### Identifying crystals of space group Cm with a target minimum direct gap

Using GPAW at the PBE level, we calculate the minimum direct gap of 9 crystals of space group Cm one at a time until a value of 1.798 eV, within 0.080 eV, is found. The calculations employ structures relaxed in advance with PBEsol.

The candidates and their known values of the mean atomic mass are given in the following table.

```
candidate    mean atomic mass (u)
Al2GaInP4                   45.30
Sc2AlBiO6                   42.19
Al3Ga2As3P2                 50.71
AlGaInSb3                   96.13
AlGaInP3                    50.74
AlGa3B2N6                   28.48
YInN2                       57.94
GeSnTe2                    111.63
AlGaInAs3                   72.72
```

Among crystals of space group Cm, previous calculations show that a higher mean atomic mass generally accompanies a smaller minimum direct gap. The selection is informed by this correlation.

AlGa3B2N6 is calculated first and gives 2.946 eV. With the value too high, a higher mean atomic mass is sought, and YInN2 (57.94 u) is selected. It returns 1.388 eV. A straight line through the last two results places the target at a mean atomic mass of about 50.19 u. Of the remaining candidates, Al3Ga2As3P2 (50.71 u) comes closest and gives 1.769 eV. The target is reproduced within the tolerance, and this crystal is accordingly selected.